To identify which of 11 crystals that contain germanium has a band gap of 4.56 eV, within 0.09 eV, candidates are calculated singly with PBE+U in SIESTA. The geometries used here had been relaxed with PBE. The candidates and their known mean atomic mass are as follows.

```
candidate	structure	mean atomic mass (u)
Si2GeO6	C2	25.0
SiGeO4	Pmn2_1	27.5
Si2GeO6	C222	25.0
Zr2SiGeO8	Cmm2	34.3
HfTiGe2O8	I-4m2	41.6
HfGeO3	Amm2	59.8
ZrHfGe2O8	I-4m2	45.2
GeO2	C222_1	34.9
SiGeN2O	P2_1	28.9
TiCd2GeO6	R3	44.1
HfGeSn2O8	Imm2	51.4
```

In earlier results for crystals that contain germanium, the band gap is mostly smaller when the mean atomic mass is higher. This relation is used to select the next candidate. First, SiGeN2O is calculated. Its band gap is 3.68 eV. This is below the target, so the next candidate has a lower mean atomic mass: Si2GeO6 (C2), with a mean atomic mass of 25.0 u. It gives 4.56 eV. This crystal therefore meets the criterion, and the search stops after two runs.